Screening crystals of space group P1 by band gap

Among 10 crystals of space group P1, I want one whose band gap is 1.56 eV, within 0.10 eV. I run PBEsol in VASP, one candidate after another. Earlier calculations give the mean nearest-neighbour distance of each candidate:

| candidate | mean nearest-neighbour distance (Å) |
|---|---|
| Al3Pd2Pt2Ge | 2.581 |
| Rb8SiGeO8 | 2.168 |
| Si2Bi3PO14 | 1.760 |
| Y2AlGa3N6 | 1.971 |
| Mg3ZnCl8 | 2.309 |
| HfW3Se8 | 2.526 |
| ZnCu2GeTeSe3 | 2.411 |
| YSc2InN4 | 2.251 |
| Rb2ZnCdH4I6O2 | 2.045 |
| AlGa2InSb4 | 2.673 |

Earlier results for crystals of space group P1 show that those with a larger mean nearest-neighbour distance mostly have a smaller band gap. I use this to choose candidates. Starting with Rb2ZnCdH4I6O2: 2.67 eV. That is above the target. Next is YSc2InN4, with a larger mean nearest-neighbour distance of 2.251 Å. Result: 0.70 eV. The last two results, joined by a straight line, point to a mean nearest-neighbour distance of about 2.161 Å. I pick Rb8SiGeO8, at 2.168 Å, and get 2.53 eV. I found no match. From the results so far and the rule behind the search, the crystal I want should have a mean nearest-neighbour distance between 2.168 Å and 2.251 Å, but none of the untried candidates falls in that range. The closest was YSc2InN4, at 0.70 eV.